This section finds the pressure at which the minimum direct gap of CaS (rock salt) comes to 4.414 eV, within 0.006 eV, using calculations with HSE06@PBE in GPAW. The geometries come from an earlier relaxation with PBEsol. Calculations are available only at 0, 1, 2 and 4 GPa.

A first run at 4 GPa yields 4.287 eV. At the first setting, which lies at the edge of the range, the value was too low. The search continues on the only side left, with 2 GPa, and the result is 4.348 eV. The last two runs, joined by a straight line, point to about -0.2 GPa. The nearest setting on offer is 0 GPa. It gives 4.410 eV. Since the value is now within the tolerance, no further runs are needed. The search took three runs in all.